The aim here is a minimum direct gap of 3.833 eV for Zr3HfO8 (Pmm2), to within 0.020 eV, by adjusting the shear strain between [100] and [010]. Each trial is a calculation with PBE in VASP 6.6.1. Only the following settings can be computed: 0, +2.25, +4.5 and +6.75 %.

Starting at 0 %, the calculation returns 4.214 eV. The first run already used a setting at one end of the available range, and its result came out too high. That leaves only settings on one side to try, so the next run uses +2.25 %. It gives 4.131 eV. The last step went the right way but not far enough, so the next run is at +4.5 %, further on. It gives 4.004 eV. Following a straight line through the latest two runs leads to roughly +7.5 %. At +6.75 %, the closest setting, the value is 3.842 eV. That result lies within the tolerance, and the search ends here, after four runs.